PBEsol calculations in the unnamed plane-wave code are used to find the pressure at which Na (bcc) has a phonon-limited resistivity at 300 K of 1.39 μΩ cm, to within 0.02 μΩ cm. The available settings are 0, 2, 4 and 8 GPa, and no runs can be made at other values.

First run at 0 GPa: 3.58 μΩ cm. With the first run at one end of the range and its value too high, there is only one direction left to search. 4 GPa comes next and yields 1.39 μΩ cm. That is near enough to 1.39 μΩ cm, so the search ends after two runs.